The question is at which biaxial strain in the (0001) plane the in-plane stress of TiSi4C5 (R3m) reaches 3.868 GPa, within 0.900 GPa. We answer it with GFN1-xTB calculations in tblite. In this protocol, the allowed settings are fixed to -2, -1, +1 and +2 %. Intermediate settings cannot be run.

We begin with -1 %, which yields -4.593 GPa.

Known from physics: more stretching needs more tensile stress. With the current value too low, the search moves to +2 % and obtains 8.293 GPa.

The last two runs, joined by a straight line, point to roughly +1.0 %. At +1 %, the nearest setting available, the result is 4.304 GPa.

The target is reached within the tolerance after three runs, and the search is complete.